Crystals of space group Pnma that contain oxygen with a prescribed density

Task: find, among 11 crystals of space group Pnma that contain oxygen, a crystal whose density is 5.596 g/cm³ (tolerance 0.100 g/cm³). Method: rigid-ion Morse, program: LAMMPS, one candidate per run. The following table lists the mean atomic mass of the candidates, which is known beforehand.

| candidate | mean atomic mass (u) |
|---|---|
| MgTiO3 | 24 |
| Li2O | 10 |
| Ba2SiO4 | 52 |
| Mg2SiO4 | 20 |
| Al2SnO5 | 32 |
| GdScO3 | 50 |
| Al2GeO5 | 26 |
| ZnSnO3 | 46 |
| Ca2SiO4 | 25 |
| Al2SiO5 | 20 |
| MgSnO3 | 38 |

Within crystals of space group Pnma that contain oxygen, earlier results show that candidates with a higher mean atomic mass mostly have a higher density. The next candidate is chosen accordingly.

The first candidate is ZnSnO3. Its density comes out at 7.019 g/cm³. The value is above the target. The next candidate, Al2GeO5, has a lower mean atomic mass of 26 u and yields 4.033 g/cm³. A line through the last two points meets the target at a mean atomic mass of about 36 u. MgSnO3, with 38 u, lies closest and yields 5.739 g/cm³. A straight line through the last two results puts the target at a mean atomic mass of about 37 u. Of the remaining candidates, Al2SnO5 comes nearest (32 u). It gives 4.619 g/cm³. The search ends without a match. From the results so far and the rule that guided the search, the wanted crystal should have a mean atomic mass between 32 u and 38 u, but none of the untried candidates falls in that interval. The closest result was that of MgSnO3, at 5.739 g/cm³.